At which strain along [001] under uniaxial stress does the volume per atom of Ru3PbO8 (C2/m) reach 11.75 Å³, within 0.01 Å³? This question is answered by calculations with GFN1-xTB in tblite. The setup permits calculations at -3, -2, -1 and 0 %, and no other values can be chosen.

The run at 0 % serves as a starting point and gives 11.81 Å³.

The value obtained so far is too high. Since stretching a crystal usually gives it more volume, the next run uses −2 %, which gives 11.75 Å³.

This result lies within the tolerance of the target, and the search ends here.